**Adjusting strain along [1-100] under uniaxial stress to set the transverse strain of WSe2 (P6_3/mmc)**

Calculations with MACE-MPA-0+D3(BJ) in MACE were used to find the strain along [1-100] under uniaxial stress at which the transverse strain of WSe2 (P6_3/mmc) came to 0.26 %, to within 0.03 %. Runs were available for -1.6, -0.8, +0.8 and +1.6 %, and only for these.

A first run was made at -0.8 %. It gave 0.13 %. It is known that a crystal that is stretched in one direction usually shrinks across it. With the value too low, -1.6 % was chosen next and gave 0.27 %. The search ended here, since the result was within the tolerance.